Locating a target band gap among crystals that contain calcium

Which of 11 crystals that contain calcium has a band gap of 5.0 eV, within 0.2 eV, is determined with PBE0@PBE in GPAW 26.7.0, the band gap being calculated for one candidate at a time. Structures relaxed previously with PBE were used for these calculations.

Known values of the mean atomic mass are given for all candidates in the following table.

| candidate | structure | mean atomic mass (u) |
|---|---|---|
| CaTa2O6 | P4_2/mnm | 55.33 |
| Sr2CaMoO6 | Fm-3m | 40.73 |
| CaMg2Bi2 | P-3m1 | 101.33 |
| CaMg2As2 | P-3m1 | 47.71 |
| CaZrO3 | cubic perovskite | 35.86 |
| CaCdSbI | Pmm2 | 100.29 |
| Na5SrCaP3 | I-4m2 | 33.56 |
| CaCO3 | Pnma | 20.02 |
| Ca2SiCO6 | R32 | 21.62 |
| CaBe2CS | P3m1 | 20.43 |
| CaBe3O4 | Amm2 | 16.39 |

Earlier results for crystals that contain calcium indicate that a higher mean atomic mass mostly comes with a smaller band gap, and the candidates are chosen with this in mind. A band gap of 1.6 eV is obtained for the first candidate, CaMg2Bi2. The value lies below the target. The next candidate, CaTa2O6, has a lower mean atomic mass (55.33 u) and yields 5.1 eV. The target value of 5.0 eV is reached with this crystal, after two runs in total.